Calculations with WC in GPAW, one candidate at a time, are used to find which of 10 crystals of space group R32 has a minimum direct gap of 6.4 eV, within 0.2 eV. The atomic positions and cell shapes come from an earlier relaxation with PBE. The mean atomic mass is already known for every candidate, as listed below.

| candidate | mean atomic mass (u) |
|---|---|
| KLiNb2O6 | 32.78 |
| LaYAl2O6 | 37.78 |
| RbHg2BO3F2 | 64.83 |
| GaInO3 | 46.51 |
| RbBe2BO3F2 | 22.26 |
| AlInO3 | 37.96 |
| RbLiNb2O6 | 37.42 |
| ScInO3 | 41.55 |
| LaLuAl2O6 | 46.38 |
| SiO2 | 20.03 |

Earlier calculations on crystals of space group R32 show that the minimum direct gap mostly decreases as the mean atomic mass increases. This rule, which we apply only to crystals of space group R32, guides the choice.

We start with RbLiNb2O6. The calculation gives 1.7 eV.

The result is below the target. The next candidate should have a lower mean atomic mass, so we take SiO2 (20.03 u) and obtain 6.3 eV.

We have found the crystal we were looking for, which ends the search.